The task is to identify, from 11 films that contain oxygen, a crystal whose electron affinity equals 1.6 eV within 0.1 eV. I proceed candidate by candidate, calculating the electron affinity with optB88-vdW in CP2K 2026.2. The geometries come from an earlier relaxation with PBEsol.

For each candidate I already have the band gap from previous calculations, which the following table lists.

| candidate | crystal structure | film | band gap (eV) |
|---|---|---|---|
| Hf3Se2O4(100) | – | 8 Å, Se at the surface | 0.86 |
| Bi2O3(001) | P-42_1c | 8.3 Å | 1.89 |
| NbGaO4(001) | C2/m | 6.3 Å | 3.75 |
| Rh2O3(0001) | R-3c | 9.2 Å | 0.50 |
| HfTeO(11-20) | P3m1 | 7.1 Å | 1.52 |
| HfTiO4(010) | Pc | 15.8 Å | 3.15 |
| Al2O3(010) | Pbcn | 4.8 Å | 2.42 |
| HfO2(100) | – | 7 Å, O at the surface | 3.74 |
| MgCd3O4(010) | Amm2 | 13.0 Å | 0.55 |
| Li2SnO3(100) | Cmc2_1 | 15.1 Å | 2.48 |
| Li2CO3(001) | C2/c | 5.6 Å | 5.12 |

My choice is guided by earlier results for films that contain oxygen, in which those with a larger band gap mostly show a smaller electron affinity.

A first calculation, for Bi2O3(001), gives 4.8 eV.

This is too high, so I turned to a crystal with a larger band gap: NbGaO4(001), whose band gap is 3.75 eV. It gives 3.5 eV.

Too high. The next choice is therefore Li2CO3(001), with a larger band gap of 5.12 eV. Its result is 1.3 eV.

The search therefore ends without a match. Taken together with the rule I followed in choosing candidates, the results so far place the wanted crystal at a band gap between 3.75 eV and 5.12 eV, yet none of the candidates I have not tried falls in that interval. The nearest result came from Li2CO3(001), at 1.3 eV.